**Dependence of the volume per atom of ZrO2 (P4_2/nmc) on strain along [110] under uniaxial stress**

The aim is the strain along [110] under uniaxial stress that brings the volume per atom of ZrO2 (P4_2/nmc) to 11.628 Å³ within 0.005 Å³. The calculations use PET-OMat-S in UPET 0.3.1. Calculations are available only at -0.5, 0, +0.5 and +1 %.

The first run, at 0 %, gives 11.558 Å³. It is known that stretching a crystal usually gives it more volume. As the result was too low, the search moved to +1 % and obtained 11.626 Å³. The search ends at +1 %, where the result, 11.626 Å³, agrees with 11.628 Å³ within the tolerance.